The goal was to find, among 8 crystals of space group Pmn2_1 that contain oxygen, a crystal with a band gap of 2.6 eV, give or take 0.1 eV. Candidates were calculated one by one with HSE06@PBE in GPAW 26.7.0. The atomic positions and cells came from an earlier relaxation with PBE.

Each candidate's mean atomic mass was already available and is listed below.

| candidate | mean atomic mass (u) |
|---|---|
| CsClO3 | 43.3 |
| Ca2SeSO6 | 28.7 |
| GaHO2 | 25.7 |
| CaSO4 | 22.7 |
| TaNbO5 | 50.6 |
| PbSO4 | 50.5 |
| YHO2 | 30.5 |
| HfWO5 | 63.2 |

The choice of candidates drew on a pattern seen earlier in crystals of space group Pmn2_1 that contain oxygen: where the mean atomic mass was higher, the band gap was mostly smaller.

CaSO4 was calculated first. Its band gap came to 7.6 eV. With the result too high, the next pick was HfWO5, whose mean atomic mass was higher at 63.2 u. It gave 2.6 eV. This was the crystal in question, since its value lay within the tolerance of the target.